## Target volume per atom of Ge3N4 (Fd-3m): determination of the required strain along [001] under uniaxial stress

Sought is the strain along [001] under uniaxial stress at which Ge3N4 (Fd-3m) has a volume per atom of 9.88 Å³, within 0.01 Å³. Calculations with PET-OMAD-S in UPET are used. Results can be obtained at -1.5, 0, +1.5 and +3 % and at no intermediate or additional settings.

A first run is made at 0 %, giving 9.94 Å³.

It is known that stretching a crystal usually gives it more volume. With the current value too high, −1.5 % was therefore chosen next, and 9.88 Å³ was obtained. This is within the tolerance, and the search ends.